The aim is to identify which of 11 crystals that contain yttrium has an effective hole mass of 0.68 mₑ, to within 0.05 mₑ. The effective hole mass is calculated with LDA in SIESTA 5.4.2, one candidate at a time. The crystal structures used in these calculations had previously been relaxed with PBEsol.

Previous calculations have established the minimum direct gap of each candidate. The table below presents these values.

| candidate | structure | minimum direct gap (eV) |
|---|---|---|
| YNbO4 | P2/c | 3.7 |
| YInPb2Se5 | Cmc2_1 | 1.3 |
| YScGaN3 | P3m1 | 1.7 |
| Y4GaN5 | R-3m | 1.0 |
| Y2ScInN4 | R3m | 1.4 |
| YScN2 | P3m1 | 1.9 |
| YScGaN3 | Imm2 | 1.5 |
| Ba2YInSe5 | Cmc2_1 | 1.0 |
| YSc2Ga3N6 | Cm | 1.1 |
| Y2TaNbO8 | Pnc2 | 3.0 |
| YSc4InN6 | Pm | 0.4 |

Earlier results for crystals that contain yttrium show that those with a larger minimum direct gap mostly also have a larger effective hole mass. This tendency guides the choice of candidates here.

As the first candidate, YScGaN3 (Imm2) is calculated, yielding an effective hole mass of 0.51 mₑ. To raise the result, a candidate with a larger minimum direct gap is selected, namely YScGaN3 (P3m1) (1.7 eV). It yields 0.65 mₑ. This crystal is therefore the one that was sought, and the search ends after two runs.